At which share of As replaced by Sb does the lattice parameter a of AlAs (zinc blende) come to 5.863 Å, within 0.030 Å? Calculations with r2SCAN, run in VASP 6.6.1, are used to find out. Results can only be obtained for 0, 25, 50, 75 and 100 %.

Starting at 0 %, the result is 5.676 Å.

With the first result too low at an end of the range, only one side of the settings was left to try. Setting 25 % came next and yielded 5.804 Å.

Continuing in the same direction, the next run at 50 % gives 5.931 Å.

The search stops here with no setting inside the tolerance. Between the neighbouring settings 25 % and 50 % the result passes 5.863 Å, and a straight line through the two results reaches it at roughly 37 %. The closest actual result is that of 25 %, 5.804 Å.

For reference, the runs are summarised here in the sequence in which they were made.

| share replaced (%) | a (Å) |
|---|---|
| 0 | 5.676 |
| 25 | 5.804 |
| 50 | 5.931 |